The question addressed is at which number of layers the electron affinity of GeBiTe3 (P-31m) reaches 4.250 eV, within 0.009 eV. This is answered by HSE06+D3(BJ) calculations in the unnamed code. All calculations were performed on structures previously relaxed with r2SCAN+D3(BJ). Calculations can be carried out only at the following settings: 1, 2, 3 and 4 layers.

A first run was made at 2 layers, giving 4.156 eV.

A second run at 1 layer was needed, because the value was too low and one run alone gives no direction. It yielded 4.013 eV.

The next run was made on the other side, at 4 layers, because the last step had gone the wrong way. It gave 4.255 eV.

The value is accepted, since it falls within the tolerance of the target. The search ends after three runs.

All runs described above are listed below in the order in which they were carried out.

```
layers  electron affinity (eV)
2                        4.156
1                        4.013
4                        4.255
```